Target: volume per atom of 15.38 Å³ ± 0.70 Å³ among 13 crystals of space group Pm. Candidates are calculated one by one with MACE-MPA-0+D3(BJ) in MACE. Candidates with their known mean atomic mass:

```json
[
  {"candidate": "W3MoTeSe3S4", "mean atomic mass (u)": 95.0},
  {"candidate": "Zn2CdHgSeS3", "mean atomic mass (u)": 77.4},
  {"candidate": "GaIn3Sb4", "mean atomic mass (u)": 112.7},
  {"candidate": "GaIn3P4", "mean atomic mass (u)": 67.3},
  {"candidate": "GaIn5As6", "mean atomic mass (u)": 91.1},
  {"candidate": "GaIn3N4", "mean atomic mass (u)": 58.8},
  {"candidate": "Al4Ga2As3P3", "mean atomic mass (u)": 47.1},
  {"candidate": "GaIn3As4", "mean atomic mass (u)": 89.2},
  {"candidate": "La2LuYO6", "mean atomic mass (u)": 63.8},
  {"candidate": "MgZn2GaInO6", "mean atomic mass (u)": 39.6},
  {"candidate": "Y6ZnSiN8", "mean atomic mass (u)": 46.2},
  {"candidate": "MgCd3Te2Se2", "mean atomic mass (u)": 96.8},
  {"candidate": "AlInSeS", "mean atomic mass (u)": 63.2}
]
```

For crystals of space group Pm, earlier results link mean atomic mass and volume per atom: where the mean atomic mass is higher, the volume per atom is mostly larger as well. This sets the order of the search. AlInSeS is calculated first and gives 25.67 Å³. Too high. MgZn2GaInO6, whose mean atomic mass is 39.6 u, is lower in mean atomic mass and gives 12.11 Å³. Drawing a straight line through the last two results gives about 45.3 u for the mean atomic mass. Of those left, Y6ZnSiN8 (46.2 u) is nearest: 15.73 Å³. This crystal meets the target within the tolerance. The search stops here.